The share of Te replaced by S at which the density of Sb4Te3Se3 (P2/m) comes to 6.276 g/cm³, within 0.060 g/cm³, is sought. Calculations were performed with PBE+D3(BJ) in GPAW. No settings other than 0, 33.3, 66.7 and 100 % were considered in the calculations.

The value obtained in the first run, at 33.3 %, is 6.124 g/cm³.
The result lies below the target. To find the direction, a second run is performed at 100 %, which yields 5.481 g/cm³.
Since the last step was in the wrong direction, the next run is made at 0 %, on the opposite side. It yields 6.401 g/cm³.
The closest result, 6.401 g/cm³, was obtained with 0 %, but it lies outside the tolerance, as does the result for the other neighbouring setting. Of the two settings, 0 % and 33.3 %, neither reaches 6.276 g/cm³, which lies between their results. Linear interpolation gives about 15 %.